The 14 candidates are crystals of two elements, and the aim is a band gap of 1.86 eV within 0.10 eV. Calculations use EV93 in VASP, one candidate per run. The geometries used here come from an earlier relaxation with r2SCAN. The mean atomic mass of each candidate is already known and is listed below.

```
candidate    structure  mean atomic mass (u)
Ag2Pd7           P-31m                   107
SnC7             P-43m                    25
SiC                R3m                    20
HgS          rock salt                   116
CdS        zinc blende                    72
SiGe             P-3m1                    50
GeSe2            I-42d                    77
RuGe         CsCl type                    87
Ga2O3             C2/m                    37
SiGe             P-6m2                    50
CeO2          fluorite                    57
SiGe       zinc blende                    50
ZnSe         rock salt                    72
ZnS           wurtzite                    49
```

Earlier results for crystals of two elements show that those with a higher mean atomic mass mostly have a smaller band gap. This was used to guide the choice.

A first calculation, for HgS, gives 0.00 eV. The result is too low, so a crystal with a lower mean atomic mass is taken next: CdS, with 72 u. It gives 1.81 eV. This crystal matches the target, so the search is stopped. Total: two runs.